The question here is which biaxial strain in the (001) plane brings the density of PbSe (rock salt) to 8.259 g/cm³ within 0.030 g/cm³. It is answered with r2SCAN calculations in GPAW. At settings other than -2, -1, 0, +1 and +2 %, no runs could be done.

A first run at 0 % results in 8.092 g/cm³. Up to this point the value was too low. It is known that stretching a crystal usually lowers its density, so the search moved to −2 % and obtained 8.391 g/cm³.

The last two runs give a linear estimate of about −1.1 %. The nearest setting to this is −1 %, where the result is 8.239 g/cm³. This meets the target within the tolerance, which ended the search.